Calculations with r2SCAN (unnamed code) were run on one candidate after the other to find which of 12 crystals of space group Pm-3m that contain oxygen has a formation energy of −1.2572 eV/atom, with a tolerance of 0.0600 eV/atom. The mean atomic mass is already known for every candidate and is listed below.

```
candidate  mean atomic mass (u)
La3YO                    104.33
Mg3VO4                    23.48
Sc3GaO                    44.12
Ca3GaO                    41.19
Hf4O                     145.99
Sc3InO                    53.14
MgSc3O                    35.03
Sc3AlO                    35.57
Zr3VO8                    37.72
La3SnO                   110.29
MgZn3O4                   35.56
VBe3O4                    17.75
```

For crystals of space group Pm-3m that contain oxygen, earlier results indicate that the formation energy is mostly higher where the mean atomic mass is higher. This relation was used to choose candidates.

The search opens with Ca3GaO, whose formation energy comes out at −1.5148 eV/atom. Below target. Next is Sc3GaO, chosen for its higher mean atomic mass (44.12 u), with the result −1.6629 eV/atom. With Sc3GaO, the result departs from the target instead of approaching it, so the mean atomic mass cannot be the only factor. Since the value falls short, a candidate with a higher mean atomic mass comes next. That is Sc3InO (53.14 u), which gives −1.6352 eV/atom. Since the value is below the target, the next choice is La3YO, whose mean atomic mass is higher at 104.33 u. The result is −1.2361 eV/atom. This matches −1.2572 eV/atom within the tolerance, and the search ends with this crystal.